Target: a density of 5.409 g/cm³ for Ga2TeSe (P3m1), within 0.008 g/cm³. I vary the biaxial strain in the (0001) plane and calculate with MACE-MPA-0+D3(BJ), using MACE 0.3.16. I have no settings other than -0.8, 0, +0.8 and +1.6 % to work with.

At 0 % the result is 5.348 g/cm³.

Current result: too low. Because stretching a crystal usually lowers its density, the next setting is -0.8 %. It gives 5.405 g/cm³. That meets the target of 5.409 g/cm³, and I end the search.